This section identifies which of 12 crystals of space group P2/m has a formation energy of −2.32 eV/atom, within 0.09 eV/atom. We calculated candidates one by one with optB86b-vdW in VASP.

For each candidate, the volume per atom is known from earlier calculations, as shown in the following table.

```
candidate,volume per atom (Å³)
ZrTiC2,12.0
FeCo2Pd,12.1
Si2GeSnO8,9.4
FeCo2Pt,12.3
ZrTiGe2,17.7
ZrTiSi2,16.2
HfTi2MoC4,10.7
Bi4Te4SeS,32.1
Si3GeO8,8.3
TaWMo2,16.2
Ti2NbMoC4,10.4
TaNbMo2,16.6
```

For crystals of space group P2/m, earlier results show that the formation energy is mostly higher where the volume per atom is larger. The search made use of this.

For FeCo2Pd, the first candidate, the formation energy is 0.07 eV/atom. The result exceeds the target. Si3GeO8, with its smaller volume per atom of 8.3 Å³, gives −2.60 eV/atom. The linear estimate for the volume per atom is 8.7 Å³. Among those left, Si2GeSnO8 is closest, at 9.4 Å³. Its value is −2.27 eV/atom. It is therefore the crystal we were looking for. The search took three runs.